The search covers 10 films that contain selenium. The goal is an electron affinity of 3.52 eV, within 0.07 eV. One by one, candidates get an LDA calculation in VASP 6.6.1. The crystal structures were relaxed beforehand with a different method, PBEsol. The band gap of every candidate is already known from earlier calculations. Here they are.

```
candidate          crystal structure                     film  band gap (eV)
TaAlSeO3(001)                      –  10 Å, Se at the surface           1.11
SrSe(110)                  rock salt                   15.4 Å           1.65
Ge2SnSe3(010)                     Cm                    8.0 Å           0.73
Ga2HgSe2(010)                   C2/m                    9.3 Å           0.75
ZnBe2CdTe3Se(010)                 Cm                   10.3 Å           1.88
CdHgTeSe(11-20)                 P3m1                    4.5 Å           1.69
GaCu2BSe4(100)                   I-4                   10.8 Å           0.25
Ca3Mo3Se4O8(001)                   –   8 Å, Se at the surface           0.92
Zn3SeS2(100)                    Imm2                    7.7 Å           2.18
Zn2SeS(11-20)                   P3m1                    3.9 Å           2.85
```

Earlier results give a useful hint, at least for films that contain selenium. The band gaps and electron affinities mostly move in opposite directions. So a candidate with a larger band gap likely has a smaller electron affinity.

1. ZnBe2CdTe3Se(010) comes first. It gives 3.80 eV.
2. To bring the value down, we need a larger band gap. Zn3SeS2(100) has 2.18 eV and gives 3.94 eV.
3. This goes the wrong way. Zn3SeS2(100) did not follow the trend, which shows that the band gap alone does not decide. We continue. To bring the value down, we need a larger band gap. Zn2SeS(11-20) has 2.85 eV and gives 3.49 eV.

So the search has found its crystal. It took three runs.